Calculations with PBE in CP2K 2026.2 were used to find the biaxial strain in its plane at which MoS2 (single layer) has a band gap of 1.093 eV, within 0.040 eV. Only the settings -2.4, -1.2, 0, +1.2 and +2.4 % can be computed.

The first run, at 0 %, gave 1.629 eV. Since one run alone gives no direction and the value was too high, a second run followed at +1.2 %. It yielded 1.353 eV. A straight line through the last two runs reaches the target at about +2.3 %. The nearest available setting is +2.4 %, which gave 1.097 eV. This lies within the tolerance of the target value. No further runs are needed.